Which share of Na replaced by Li gives NaBr (rock salt) a band gap of 4.495 eV? A deviation of up to 0.050 eV is accepted. The band gap is calculated with PW91 in FLEUR. All crystal structures had been relaxed with PBEsol before these calculations. The choice of setting is limited to 0, 25, 50, 75 and 100 %.

We start at 0 % and get 4.215 eV. The value from the first run is too low. That run used an extreme setting, so every remaining setting lies on one side. We try 50 % next and get 4.524 eV.

Close enough to the target of 4.495 eV. The search ends after two runs. An interpolation between runs puts exactly 4.495 eV at about 45.3 %.